Finding the share of Ti replaced by La at which TiO2 (rutile) has the desired distance to the site's neighbours

At what share of Ti replaced by La does the distance to the site's neighbours of TiO2 (rutile) reach 2.3974 Å, within 0.0200 Å? This is determined by calculations with r2SCAN+rVV10 in the unnamed plane-wave code. The available settings are limited to 0, 6.25, 12.5 and 25 %, and no runs can be made at other values.

At 0 %, the first calculation yields 1.9550 Å. Since the first run was made at an extreme setting and returned a value that was too low, the search can continue in one direction only. The next run used 12.5 % and gave 2.3441 Å.

The last step went the right way but not far enough, so the next run is at 25 %. It gives 2.3981 Å. Since this is within the tolerance, the search is closed, having taken three runs in total. For exactly 2.3974 Å, interpolation between the runs gives a setting of about 24.84 %.